The aim is a density of states near the Fermi level of 0.941 states/eV per atom (tolerance 0.007 states/eV per atom) for VReTe3S (P3m1), to be reached by varying the pressure. Calculations use r2SCAN+D3(BJ) in VASP 6.6.1. Only the settings 0, 1, 2, 3 and 4 GPa are admissible for the calculations.

At 3 GPa, the initial calculation yields 0.896 states/eV per atom. The value is too low. To learn which way to move, a second run at 2 GPa is made, giving 0.942 states/eV per atom. This lies within the tolerance, and the search ends after two runs.